To find which of 9 crystals that contain palladium reaches a net spin moment per atom of 1.03 μB, to within 0.04 μB, the candidates go through PBEsol calculations in FLEUR one at a time. The atomic positions and cell shapes were taken from r2SCAN relaxations done beforehand. Earlier calculations supply one number per candidate, the density of states near the Fermi level:

| candidate | structure | DOS within 0.2 eV of the Fermi level (states/eV per atom) |
|---|---|---|
| FeNi2Pd | R3m | 1.252 |
| FeCoPdPt | Pmmm | 0.820 |
| MnCoPdPt | Pmmm | 1.227 |
| MnGaPd2 | Heusler | 0.493 |
| CoPdPtW | Pmmm | 1.479 |
| CoPd3 | C2/c | 1.305 |
| NiPd3 | C2/c | 1.683 |
| MnPd2Sn | Heusler | 0.464 |
| FePdTe2 | P-3m1 | 1.253 |

Within crystals that contain palladium, earlier results link a higher density of states near the Fermi level to a smaller net spin moment per atom in most cases. That link steers the choice. The first candidate is CoPdPtW, with a net spin moment per atom of 0.00 μB. The result lies below the target. We move to a crystal with a lower density of states near the Fermi level, MnGaPd2 (0.493 states/eV per atom), and get 1.03 μB. That matches the target of 1.03 μB within the tolerance, so the search ends with this crystal.